Among 14 point defects in crystals that contain hafnium, one with a change in volume per atom of -1.8 % is sought, within 0.1 %. The change in volume per atom comes from PBE+D3(BJ) runs in VASP 6.6.1, one candidate after the other.

Known values of the distance to the site's neighbours, from earlier calculations:

```
candidate     crystal structure                      defect  mean distance to neighbours (Å)
ZrHfSn2Se4S4               C2/m                     8.33% N                           2.1015
ZrHfSnSe6                  P3m1  As-doped, cell of 36 atoms                           2.6616
HfTiS4                    P-3m1  As-doped, cell of 24 atoms                           2.5731
HfSnO4                    P-3m1   N-doped, cell of 24 atoms                           2.1301
Hf2TiSe3S3                 P3m1                    16.7% As                           2.5758
HfSeS                      P3m1                      20% As                           2.7855
HfPt2Te3Se3                P3m1  La-doped, cell of 36 atoms                           3.0465
ZrHf3Se8                   P2/m  Sb-doped, cell of 24 atoms                           2.9128
Hf4Te3Se3S2                P3m1  Ta-doped, cell of 36 atoms                           2.7183
Hf2TeSe3                   P3m1   P-doped, cell of 24 atoms                           2.5359
Zr2HfSe6                   C2/m  Bi-doped, cell of 36 atoms                           2.8827
HfTiSn2S8                  P3m1  Ga-doped, cell of 36 atoms                           2.4679
HfO2                  CdI2 type  As-doped, cell of 27 atoms                           2.7307
ZrHf2S6                   P-3m1   P-doped, cell of 36 atoms                           2.5621
```

Earlier results for point defects in crystals that contain hafnium suggest that a larger distance to the site's neighbours usually comes with a larger change in volume per atom. The search uses this.

1. Ga-doped HfTiSn2S8 comes first. Its change in volume per atom is -2.7 %.
2. Since the value is too low, As-doped HfTiS4 is tried next for its larger distance to the site's neighbours of 2.5731 Å. It gives -0.8 %.
3. A linear estimate from the last two results gives a distance to the site's neighbours of about 2.5177 Å. The closest remaining candidate is P-doped Hf2TeSe3, with 2.5359 Å. It gives -1.9 %.

That matches -1.8 % within the tolerance. The search stops after three runs.